Among 12 crystals of space group P-3m1, the aim was to find one with an elastic constant C44 of 26.3 GPa, within 0.9 GPa. Each candidate was calculated separately with r2SCAN+rVV10 in the unnamed plane-wave code.

The following table gives the mean nearest-neighbour distance of the candidates, which had been calculated earlier.

| candidate | mean nearest-neighbour distance (Å) |
|---|---|
| VCrTe4 | 2.705 |
| SnPb2I6 | 3.219 |
| AlInCu2O4 | 1.892 |
| PtSnS4 | 2.478 |
| Ga2SeS | 2.394 |
| MnGa2S4 | 2.281 |
| YSc2N3 | 2.298 |
| Sc4GeTe7 | 2.882 |
| FeH2O2 | 1.197 |
| In2SeS | 2.583 |
| NbSnS4 | 2.521 |
| Ga2CoS4 | 2.268 |

Earlier results showed a trend for crystals of space group P-3m1: those with a larger mean nearest-neighbour distance mostly had a lower elastic constant C44. This guided which candidate was tried.

1. First, MnGa2S4 was calculated, giving an elastic constant C44 of 13.2 GPa.
2. To bring the value up, a candidate with a smaller mean nearest-neighbour distance was needed. The choice was Ga2CoS4, at 2.268 Å, and its result was 9.6 GPa.
3. The result for Ga2CoS4 moved away from the target, against the rule of thumb, which showed that the mean nearest-neighbour distance was not all that mattered. The search continued. Because the result was too low, the search turned to a smaller mean nearest-neighbour distance. AlInCu2O4, with a mean nearest-neighbour distance of 1.892 Å, gave 26.1 GPa.

This matched the target of 26.3 GPa, and the search was stopped.